Target: a formation energy of -0.317 eV/atom for CuSbS2 (Pnma), within 0.004 eV/atom. The setting varied is share of Cu replaced by Ag, and the formation energy is calculated with PET-MAD-S 1.6 using UPET 0.3.1. Only the following settings can be checked: 0, 25, 50, 75 and 100 %.

Starting at 75 % yields -0.283 eV/atom. Since the value is too high and the direction is not yet known, a second run was made at 100 %. It gives -0.268 eV/atom. Drawing a straight line through the last two results puts the target near 18 %. At 25 %, the nearest setting available, the result is -0.319 eV/atom. This lies within tolerance of the target of -0.317 eV/atom, and the search ends after three runs.